This page follows a search among 8 crystals that contain gallium for an effective electron mass of 0.05 mₑ, within 0.01 mₑ. Each candidate gets its own r2SCAN calculation in VASP.

Earlier calculations give the band gap for every candidate, as the following table shows.

```
candidate           band gap (eV)
GaCdSbSe (R3m)                0.6
ZnGa4CdSe8 (C2)               1.9
AlGa2BAs4 (Cm)                0.8
Al3GaIn2SbAs5 (Cm)            1.0
AlGaCdTe4 (I-4)               1.9
Ga2In3As5 (C2)                0.3
Ga3InAsP3 (Cm)                1.4
Ga2BAsP2 (I-4m2)              0.7
```

The choice of candidates follows earlier results for crystals that contain gallium, in which those with a larger band gap mostly show a larger effective electron mass.

We begin with Al3GaIn2SbAs5 and obtain an effective electron mass of 0.08 mₑ.

We need a lower result, so we take Ga2BAsP2, with a smaller band gap of 0.7 eV. The calculation gives 0.33 mₑ.

The result for Ga2BAsP2 runs against the rule of thumb, so other factors besides the band gap play a part. Since the value is too high, we try Ga2In3As5, which has a smaller band gap (0.3 eV). It gives 0.02 mₑ.

The value falls short, and GaCdSbSe (band gap 0.6 eV, which is larger) comes next, giving 0.05 mₑ.

That makes this crystal the one we want, and we stop here.